**Search among crystals that contain gallium for a target minimum direct gap**

Of 11 crystals that contain gallium, which reaches a minimum direct gap of 2.412 eV, within 0.200 eV? Calculations with HSE06 in VASP answer this, one candidate at a time. The structures used here were relaxed with PBEsol in advance. For all candidates the mean atomic mass is known and listed below.

```
candidate	structure	mean atomic mass (u)
Al3GaSb4	Amm2	80
Mg2Sc2AlGaO8	Pm	26
Al3GaB2N6	P1	21
ScGa2InN4	P3m1	44
ScGaP2O8	P-4	25
Al4GaInN6	Cm	31
ScGaCu2O4	P-3m1	38
GaInN2	R-3m	53
ZnGa2S4	spinel	48
ScGaIn2O6	R3	44
GaBSb2	P-4m2	81
```

The choice is guided by earlier results for crystals that contain gallium: a higher mean atomic mass usually comes with a smaller minimum direct gap.

First candidate: ScGaIn2O6. Its minimum direct gap comes out as 4.231 eV.

The value lies above the target, so GaInN2 is chosen for its higher mean atomic mass, 53 u. It yields 1.901 eV.

Drawing a straight line through the two most recent results points to a mean atomic mass of roughly 51 u. Among the candidates left, ZnGa2S4 lies closest, at 48 u, and its calculation returned 2.516 eV.

This meets the target within the tolerance, so the search ends here with this crystal.